We search 9 crystals that contain arsenic for a volume per atom of 23.3 Å³, within 0.5 Å³. Candidates are calculated one by one with PW91 in SIESTA. The mean atomic mass of every candidate is known in advance. It is listed below.

```
candidate   structure  mean atomic mass (u)
In3BiAsP           Pm                   110
Ga4As3P            Cm                    67
In4As3P            Cm                    89
Al4As3P            Cm                    45
Al2In2AsP3         Cm                    56
BaMoAs2O8        C2/m                    43
Al3As2N         I-4m2                    41
Li3As           Fm-3m                    24
In7As2P3N2       Imm2                    77
```

Earlier results for crystals that contain arsenic link the two properties: a higher mean atomic mass usually means a larger volume per atom. We use this to choose.

1. First comes In4As3P, with a result of 29.0 Å³.
2. Since the value is too high, the next candidate has a lower mean atomic mass. That is Ga4As3P, with 67 u. Its result is 23.3 Å³.

This is the crystal we looked for.